At which pressure does the minimum direct gap of H4C5 (P2_1/c) reach 2.957 eV, within 0.008 eV? We answer this with rVV10 calculations in the unnamed plane-wave code. No setting other than 0, 0.5, 1 and 1.5 GPa can be sampled.

The first run, at 1.5 GPa, gives 2.902 eV. The opening run at the edge of the range produced a value that is too low. With one side excluded, the search continues at 1 GPa, which yields 2.938 eV. Right direction, insufficient step: we continue to 0.5 GPa and obtain 2.980 eV. Between the neighbouring settings 0.5 GPa and 1 GPa, the results enclose the target of 2.957 eV without either falling inside the tolerance. The best available value is 2.938 eV, obtained with 1 GPa. Interpolating linearly, the target would be reached at about 0.77 GPa.